Candidates among crystals of the CdI2 type with a prescribed volume per atom

Calculations with EAM in LAMMPS, performed for one candidate at a time, were used to find which of 9 crystals of the CdI2 type has a volume per atom of 12.544 Å³, within 0.200 Å³. Known values of the mean atomic mass for all candidates are given in the following table.

| candidate | mean atomic mass (u) |
|---|---|
| Co2Cu | 60 |
| PdPt2 | 166 |
| Mg2Pb | 85 |
| FeMo2 | 83 |
| AgW2 | 159 |
| FeNi2 | 58 |
| Pd2Pt | 136 |
| CoAg2 | 92 |
| Co2Ag | 75 |

Earlier results for crystals of the CdI2 type show that those with a higher mean atomic mass mostly have a larger volume per atom, and this trend guided the choice of candidates. For FeNi2, the first candidate, the calculated volume per atom is 11.106 Å³. Being too low, the value calls for a higher mean atomic mass. For Co2Ag, with 75 u, the result is 13.355 Å³. Following the linear estimate of about 69 u for the mean atomic mass, the next candidate was Co2Cu (60 u), which yields 11.358 Å³. With the results in hand and the search rule applied, the wanted crystal is expected to have a mean atomic mass between 60 u and 75 u. Among the candidates not yet tried, none lies in that range, and the search therefore ends here. The closest value was found for Co2Ag, namely 13.355 Å³.